This record follows a search through 12 crystals of space group I-4m2 for a minimum direct gap of 1.674 eV, within 0.100 eV. Each candidate is calculated in turn with PBE, using VASP 6.6.1.

The table below lists the volume per atom of each candidate, taken from earlier calculations.

```json
[
  {"candidate": "Al3SbAs2", "volume per atom (Å³)": 25.66},
  {"candidate": "ZrHfTi2O8", "volume per atom (Å³)": 12.45},
  {"candidate": "ZnPb2Se2S", "volume per atom (Å³)": 32.84},
  {"candidate": "ScNbSi2O8", "volume per atom (Å³)": 10.65},
  {"candidate": "Li2TiPbO4", "volume per atom (Å³)": 12.71},
  {"candidate": "Zn2CdO3", "volume per atom (Å³)": 13.80},
  {"candidate": "ZrHf2SiO8", "volume per atom (Å³)": 12.25},
  {"candidate": "Ga2TlP3", "volume per atom (Å³)": 23.15},
  {"candidate": "Al5BiSb4", "volume per atom (Å³)": 30.82},
  {"candidate": "YScAl2Ga4N8", "volume per atom (Å³)": 12.61},
  {"candidate": "NbSi2BiO8", "volume per atom (Å³)": 11.87},
  {"candidate": "ScAl2Ga4InN8", "volume per atom (Å³)": 12.32}
]
```

For crystals of space group I-4m2, earlier results suggest that a larger volume per atom usually comes with a smaller minimum direct gap, and the search follows this. For the first candidate, ZrHf2SiO8, the minimum direct gap comes out as 4.170 eV. Since the result exceeds the target, the next choice is Al3SbAs2, whose volume per atom of 25.66 Å³ is larger. It yields 1.072 eV. Drawing a straight line through the last two results, we expect the target near a volume per atom of 23.05 Å³. Ga2TlP3, with 23.15 Å³, is the nearest remaining candidate and gives 0.332 eV. Contrary to the rule of thumb, Ga2TlP3 takes us further from the target. The volume per atom clearly does not decide everything, and we carry on. Since the value falls short of the target, Zn2CdO3 was taken next because of its smaller volume per atom of 13.80 Å³. The result is 0.147 eV. With Zn2CdO3 the value moved the wrong way, despite its volume per atom. Other factors matter too, and the search goes on. Since the value falls short of the target, ScAl2Ga4InN8 was taken next because of its smaller volume per atom of 12.32 Å³. The result is 1.687 eV. That matches the target of 1.674 eV, so this crystal is the one sought.